Goal: among 12 crystals of space group P6_222, find one with a maximum zone-centre phonon frequency without LO shift of 157.8 cm⁻¹, within 10.0 cm⁻¹. Maximum zone-centre phonon frequency without LO shift is calculated one candidate at a time with PET-OMAD-S in UPET.

Mean nearest-neighbour distance of the candidates, from earlier calculations:

| candidate | mean nearest-neighbour distance (Å) |
|---|---|
| TaSi2 | 2.565 |
| NbSi2 | 2.571 |
| ZnSe | 2.476 |
| VSi2 | 2.472 |
| CdTe | 2.838 |
| SrPt2Si | 2.548 |
| CrSi2 | 2.454 |
| ZnTe | 2.665 |
| ZnS | 2.355 |
| MoSi2 | 2.551 |
| MoPb2 | 2.944 |
| WSi2 | 2.563 |

Guide for the selection: in earlier results for crystals of space group P6_222, mean nearest-neighbour distances and maximum zone-centre phonon frequencies without LO shift mostly move in opposite directions.

1. Run 1, TaSi2: 395.8 cm⁻¹.
2. This is too high, so a crystal with a larger mean nearest-neighbour distance comes next: CdTe, whose mean nearest-neighbour distance is 2.838 Å. It gives 171.0 cm⁻¹.
3. Result too high. Next candidate MoPb2, mean nearest-neighbour distance 2.944 Å, larger than before. Result 158.3 cm⁻¹.

This crystal is the one the search was looking for.